## Finding the biaxial strain in the (001) plane that gives BeTe (zinc blende) a chosen volume per atom

Using PBEsol in Quantum ESPRESSO, we look for the biaxial strain in the (001) plane that brings the volume per atom of BeTe (zinc blende) to 21.600 Å³, within 0.040 Å³. The runs can only be made at the following settings: -1.6, -0.8, 0, +0.8 and +1.6 %.

A first calculation at +1.6 % yields 22.451 Å³.
At this point the value is too high. It is known that stretching a crystal usually gives it more volume, so the search moves to 0 %. The result there is 22.038 Å³.
If we draw a straight line through the last two results, it meets the target at roughly -1.70 %. We use the closest setting, -1.6 %, and obtain 21.609 Å³.
With this result close enough to 21.600 Å³, the search ends after three runs.

All runs described so far are summarised below, in the order in which they were performed.

```
strain (%)	volume per atom (Å³)
1.6	22.451
0	22.038
-1.6	21.609
```